### Locating a target elastic constant C13 among crystals of the CdI2 type

The search concerns 8 crystals of the CdI2 type, of which one with an elastic constant C13 of 11.91 GPa (within 2.00 GPa) is wanted. Each elastic constant C13 is calculated separately with LDA in SIESTA 5.4.2. Earlier calculations give the following values of the formation energy for the candidates.

| candidate | formation energy (eV/atom) |
|---|---|
| PtTe2 | -0.3239 |
| NaGe2 | -0.0503 |
| MgCl2 | -2.1594 |
| MgBr2 | -1.8876 |
| WS2 | -0.8140 |
| HfTe2 | -0.8214 |
| PtSe2 | -0.3657 |
| MgI2 | -1.5174 |

Earlier results for crystals of the CdI2 type show that a higher formation energy mostly goes with a higher elastic constant C13. This is used to guide the choice.

As the first candidate, PtTe2 is calculated, and its elastic constant C13 comes out as 50.17 GPa. The result exceeds the target, and a candidate with a lower formation energy is therefore chosen, namely MgBr2 (-1.8876 eV/atom). It yields 10.91 GPa. This crystal is therefore the one sought, and the search is ended.